For Nb3Ga3N8 (P-6), which share of Ga replaced by Al gives a formation energy of −0.9543 eV/atom, within 0.0200 eV/atom? Each run is an LDA calculation in VASP 6.6.1. Only the following settings are available: 0, 33.3, 66.7 and 100 %.

The search begins at 0 %, with a result of −0.8104 eV/atom. The first run used a setting at one end of the range. Its result was too high. Only settings on one side remain. The next run uses 33.3 % and gives −0.9483 eV/atom. At 33.3 % the value is −0.9483 eV/atom. The target is met after two runs.